Which of 11 point defects in crystals that contain nickel has a substitution energy of 0.7 eV, within 0.1 eV? To answer this, the substitution energy is calculated candidate by candidate at the PBE level using Quantum ESPRESSO.

Previously computed values of the change in volume per atom are collected for all candidates in the following table.

| candidate | crystal structure | defect | change in volume (%) |
|---|---|---|---|
| NiRuSi4 | P4/mmm | Pt-doped, cell of 24 atoms | 1.007 |
| YNi2Si2 | I4/mmm | Al-doped, cell of 25 atoms | 1.342 |
| CoNi2RuSi8 | P4/mmm | Al-doped, cell of 24 atoms | 3.426 |
| Co2Ni3Si10 | Immm | Fe-doped, cell of 30 atoms | -0.442 |
| NbNiSi | half-Heusler | Hf-doped, cell of 24 atoms | 0.678 |
| CoNiF4 | Cmmm | Fe-doped, cell of 24 atoms | 0.610 |
| NiCu6Pt | P4/mmm | Zn-doped, cell of 32 atoms | 0.816 |
| Al2NiAgRu | I4mm | Ir-doped, cell of 25 atoms | 0.206 |
| AlNi | CsCl type | Zn-doped, cell of 32 atoms | 1.295 |
| NiO | R-3m | Ga-doped, cell of 28 atoms | 1.243 |
| AlNiCuRu | F-43m | Pd-doped, cell of 32 atoms | 1.322 |

The choice of candidates is guided by the observation, from earlier results for point defects in crystals that contain nickel, that a larger change in volume per atom tends to coincide with a higher substitution energy.

The initial calculation, for Fe-doped Co2Ni3Si10, returns a substitution energy of -0.1 eV.

As this falls short of the target, a crystal with a larger change in volume per atom is chosen next: Ir-doped Al2NiAgRu, with 0.206 %, which gives -0.8 eV.

With Ir-doped Al2NiAgRu, the result diverges from the target despite the rule of thumb, suggesting that factors other than the change in volume per atom also play a role. The search goes on. With the value too low, a larger change in volume per atom is sought, and Al-doped YNi2Si2 (1.342 %) is selected. It returns 0.7 eV.

This crystal therefore meets the criterion of 0.7 eV, and the search concludes after three runs.